We look for the biaxial strain in the (001) plane at which BaAsF (Cmcm) has a strain normal to the plane of -0.4 %, within 0.1 %, and run SG4 calculations in VASP 6.6.1 to find it. A run is possible at -2, -1, +1 and +2 %, and at no setting in between or beyond.

At -1 %, the first calculation yields 0.4 %.

The value so far is too high. Since a crystal that is stretched in a plane usually gets thinner across it, the search moves to +1 %, which gives -0.4 %.

The target, -0.4 %, is reached within the tolerance, and the search stops.